**Mean nearest-neighbour distance of NaAlSi (P4/nmm) as a function of pressure**

At which pressure does the mean nearest-neighbour distance of NaAlSi (P4/nmm) equal 2.638 Å, within 0.005 Å? The question is answered by LDA calculations in GPAW. Runs are restricted to the settings 0, 2, 4 and 6 GPa.

A first calculation at 0 GPa gives a value of 2.711 Å.

At this stage the result was too high. It is known that pressure usually brings the atoms closer together. Accordingly, the search moved to 4 GPa, where the calculated value was 2.640 Å.

This satisfies the tolerance. In total the search comprised two runs.